**Finding the biaxial strain in the (10-10) plane that gives Ti2AlC (P6_3/mmc) the wanted volume per atom**

To find at which biaxial strain in the (10-10) plane the volume per atom of Ti2AlC (P6_3/mmc) comes to 14.4 Å³, within 0.1 Å³, we ran calculations with optPBE-vdW in VASP 6.6.1. Runs are possible at 0, +1.5, +3 and +4.5 % and at no other setting.

At +4.5 %, the first calculation gives 15.1 Å³. So far the result is too high. It is known that stretching a crystal usually gives it more volume, and this points to +1.5 % as the next setting. That run gives 14.4 Å³. That is within the accepted range of the target, so the search finishes here.